Here we search for the biaxial strain in the (001) plane that brings the density of MgCd3Se2S2 (Cm) to 4.72 g/cm³ within 0.01 g/cm³, using PBEsol in Quantum ESPRESSO. Our choice is restricted to -3, -2, -1 and 0 %, because these are the only settings at which a run can be done.

Our first calculation is at 0 %. It gives 4.68 g/cm³. So far the result is too low. We know that stretching a crystal usually lowers its density, and this tells us which side to move to. The next setting is −1 %, and it gives 4.71 g/cm³. This is close enough to 4.72 g/cm³, so the search is complete after two runs.